## Tuning the mean nearest-neighbour distance of ZrHfN2 (P4/mmm) by biaxial strain in the (001) plane

The task is to locate the biaxial strain in the (001) plane at which ZrHfN2 (P4/mmm) reaches a mean nearest-neighbour distance of 2.24 Å, with a tolerance of 0.01 Å. Calculations were done with LDA in GPAW 26.7.0. Only the following settings can be checked: -3, -2, -1 and 0 %.

Starting at -2 % yields 2.20 Å. At this stage the value is too low. Given that stretching a crystal usually moves its atoms apart, -1 % is the setting to try. It returns 2.22 Å.

A straight line through the last two runs reaches the target at about 0.0 %. The nearest available setting is 0 %, which gives 2.24 Å. The result meets the target (2.24 Å) within tolerance. Search complete.